This section seeks the biaxial strain in the (001) plane for which Sr3Fe2CuO6 (P4/mmm) attains a volume per atom of 12.627 Å³, allowing a deviation of 0.020 Å³. The volume per atom is calculated with PBEsol using the unnamed plane-wave code. Runs were possible at -1.6, -0.8, 0, +0.8 and +1.6 % only, and the discussion below is confined to these settings.

As a starting point, the calculation at 0 % gives 12.830 Å³.

At -0.8 %, the calculation gives 12.719 Å³. This setting was selected because the preceding value was too high and because stretching a crystal usually gives it more volume.

Linear estimation from the two latest runs suggests a setting of about -1.46 %. The nearest available choice, -1.6 %, is calculated next and yields 12.621 Å³.

The result agrees with the target of 12.627 Å³ to within the tolerance, so no further runs are required.